Crystals that contain tantalum: selection by formation energy

Which of 13 crystals that contain tantalum has a formation energy of -0.6269 eV/atom, within 0.0900 eV/atom? To answer this, the formation energy is calculated for one candidate at a time with PBE in CP2K 2026.2.

Listed below is the mean atomic mass of each candidate, known before the search.

| candidate | structure | mean atomic mass (u) |
|---|---|---|
| TaTe4 | P4/mcc | 138.27 |
| Ta2W2Si7Ge | Pm | 83.23 |
| TaCrWC | P3m1 | 107.20 |
| Ti4TaNbAl9Mo | Pmmm | 50.26 |
| ZrHfTaN3 | P3m1 | 82.11 |
| Ta3Mo2C5 | Immm | 79.48 |
| TaInBiSbO8 | Cm | 62.88 |
| Li4Ta3NbGe4O20 | Pm | 39.81 |
| YTaO4 | I4_1md | 55.64 |
| TaGaC2 | R3m | 68.67 |
| HfTaSiGe | Pmm2 | 115.04 |
| TaNbC2 | Fd-3m | 74.47 |
| TiTaIr4 | F-43m | 166.28 |

Among crystals that contain tantalum, a higher mean atomic mass has mostly gone with a higher formation energy in earlier results. The choice of candidate follows this.

1. The search starts with Li4Ta3NbGe4O20, whose formation energy is found to be -2.2849 eV/atom.
2. This is too low, so a crystal with a higher mean atomic mass comes next: Ta2W2Si7Ge, whose mean atomic mass is 83.23 u. It gives -0.3287 eV/atom.
3. A straight line through the last two results places the target at a mean atomic mass of about 76.61 u. Of the remaining candidates, TaNbC2 comes closest (74.47 u), and it gives -0.6679 eV/atom.

The search concludes with TaNbC2, whose value of -0.6679 eV/atom meets the target.